Which of 12 films that contain palladium has a net spin moment per atom of 0.352 μB, within 0.050 μB? We calculate the net spin moment per atom with PBE in VASP, one candidate at a time.

The table below lists the density of states near the Fermi level of every candidate, taken from earlier calculations.

```
candidate	crystal structure	film	DOS within 0.2 eV of the Fermi level (states/eV per atom)
FeCoPd(100)	I4mm	7.0 Å	0.942
Ni2Pd(10-10)	CdI2 type	9.1 Å	1.631
CoNiPd(11-20)	P3m1	3.9 Å	1.454
FeCo2Pd(110)	P4mm	7.5 Å	0.977
Fe2Ni2Pd(001)	–	13 Å, Pd at the surface	0.926
CoPd3(111)	Cu3Au type	4.5 Å	1.524
Pd3Pt5Rh2(101)	–	11 Å, Rh at the surface	1.929
MnAlNiPd(110)	P4mm	8.3 Å	0.466
CoNi3PdPt(100)	–	13 Å, Pd at the surface	1.399
FePd(10-10)	R-3m	3.9 Å	0.893
Fe2PdPt(110)	Pmmm	6.6 Å	0.883
PdPtRh(0001)	–	14 Å, Pt at the surface	2.023
```

To choose among the candidates, the search uses what earlier results show for films that contain palladium, namely that a higher density of states near the Fermi level mostly comes with a smaller net spin moment per atom. We begin with FeCoPd(100) and obtain 1.708 μB. This is too high, so the next candidate has a higher density of states near the Fermi level: PdPtRh(0001), with 2.023 states/eV per atom. It gives 0.103 μB. From a straight line through the last two results, the target corresponds to a density of states near the Fermi level of about 1.855 states/eV per atom. Of the crystals left, Pd3Pt5Rh2(101) (1.929 states/eV per atom) fits best and returns 0.368 μB. This crystal is therefore the one the search looks for.